At which biaxial strain in the (001) plane does the mean nearest-neighbour distance of ZrTaCo4Si4 (Cmmm) reach 2.3377 Å, within 0.0020 Å? Calculations with r2SCAN in the unnamed code answer this. The choice is limited to -1.6, -0.8, 0, +0.8 and +1.6 %, since runs are possible only there.

A first run at 0 % yields 2.3328 Å.

So far the result is too low, and stretching a crystal usually moves its atoms apart. The search therefore continues with +0.8 %, giving 2.3390 Å.

The search therefore ends, since the result is within the tolerance.

By interpolation, the value 2.3377 Å itself lies at about +0.632 %.